The maximum zone-centre phonon frequency without LO shift was to come to 565.3 cm⁻¹, within 10.0 cm⁻¹, for one of 12 crystals of space group P3m1 that contain sulfur. The candidates were calculated singly with PBEsol in GPAW. Each candidate's bulk modulus, known from previous calculations, is shown in the table below.

| candidate | bulk modulus (GPa) |
|---|---|
| Hg4Se3S | 52.7 |
| BaHfS3 | 68.1 |
| Al2CS | 96.6 |
| Hg2TeS | 47.8 |
| ZnBeS2 | 85.9 |
| Mg2HgTe2S | 41.7 |
| MgZn2CdS4 | 67.4 |
| HgPb2TeS2 | 27.8 |
| ZnHgS2 | 66.5 |
| Zn3HgSeS3 | 68.1 |
| CuAsS2 | 90.3 |
| Mg3Zn3Se2S4 | 63.0 |

The choice was guided by earlier results for crystals of space group P3m1 that contain sulfur, in which a higher bulk modulus mostly went with a higher maximum zone-centre phonon frequency without LO shift.

HgPb2TeS2 came first and gave a maximum zone-centre phonon frequency without LO shift of 219.3 cm⁻¹. Since the value fell short of the target, BaHfS3, with its higher bulk modulus of 68.1 GPa, was taken next, giving 366.7 cm⁻¹. Being too low, the result pointed to a higher bulk modulus. Al2CS (96.6 GPa) was calculated next and gave 728.5 cm⁻¹. A linear estimate from the last two results pointed to a bulk modulus of about 83.7 GPa. The nearest remaining candidate was ZnBeS2 (85.9 GPa), which gave 565.7 cm⁻¹. This crystal met the target within the tolerance, so the search ended here.